### Al2SbAs (Cm): the biaxial strain in the (100) plane needed for a target in-plane stress

At which biaxial strain in the (100) plane does the in-plane stress of Al2SbAs (Cm) reach 0.922 GPa, within 0.200 GPa? PBEsol calculations in VASP 6.6.1 answer this. Calculations are available only at -1.6, -0.8, +0.8 and +1.6 %.

At -0.8 %, the first run yields -1.078 GPa. So far the result is too low. Because more stretching needs more tensile stress, the search moves to +1.6 %. The result there is 1.975 GPa. A straight line through the last two runs reaches the target at about +0.77 %. The nearest available setting, +0.8 %, gives 1.012 GPa. The value falls within the tolerance, and no further runs are needed.

The complete list of runs, in the sequence they were carried out, is given here.

| strain (%) | in-plane stress (GPa) |
|---|---|
| -0.8 | -1.078 |
| 1.6 | 1.975 |
| 0.8 | 1.012 |